Using UPET with PET-OMat-S, runs at several settings were made to find the biaxial strain in the (001) plane at which the density of CdHgO2 (P4/mmm) is 9.90 g/cm³, within 0.02 g/cm³. Only the settings -1.5, 0, +1.5 and +3 % were available for the runs.

The search begins at 0 %, where the result is 9.96 g/cm³. It is known that stretching a crystal usually lowers its density. As the current value was too high, this pointed towards +3 %, and that run returned 9.75 g/cm³. Drawing a straight line through the last two results, the target would be reached at about +0.9 %. The closest setting available is +1.5 %, and it gives 9.87 g/cm³. Neither 0 % nor +1.5 % meets the tolerance, although the target of 9.90 g/cm³ lies between their results and the two settings are neighbours. The closest result is 9.87 g/cm³, from +1.5 %. Drawing a straight line between both results gives about +1.0 % for the target.

The following table brings together each of these runs, listed in the order they were done.

```
strain (%)  density (g/cm³)
0                      9.96
3                      9.75
1.5                    9.87
```